Search among crystals of three elements for a given minimum direct gap

Target for this search: a minimum direct gap of 2.973 eV, within 0.100 eV, among 12 crystals of three elements. The candidates are calculated one by one with PBE in GPAW. Structural relaxation was carried out separately, with PBEsol, before the present calculations.

The mean atomic mass of each candidate, known beforehand, is given in the table below.

| candidate | mean atomic mass (u) |
|---|---|
| Si2CO6 (C2) | 18.2 |
| AlBN2 (P-4m2) | 16.5 |
| MgZn2S3 (Pmn2_1) | 41.9 |
| LiNbO3 (C2/m) | 29.6 |
| Ga5BAs6 (Pmm2) | 67.4 |
| LiAgCl2 (R-3m) | 46.4 |
| WSi2O6 (C222) | 37.3 |
| LaInO3 (cubic perovskite) | 60.3 |
| Zr3HfS8 (Pmm2) | 59.1 |
| Ru3OsP8 (C2/m) | 61.8 |
| Mg3FeS8 (R-3) | 32.1 |
| TiSiO4 (I-4) | 23.3 |

Among crystals of three elements, a higher mean atomic mass has in earlier results mostly gone with a smaller minimum direct gap, and the selection is made accordingly.

The search began with Mg3FeS8. Its minimum direct gap came out as 0.883 eV. The result falls short of the target. The next candidate is therefore AlBN2, whose mean atomic mass is lower at 16.5 u. Its result was 3.061 eV. The result matches the target of 2.973 eV, so this is the crystal that was looked for. The search took two runs.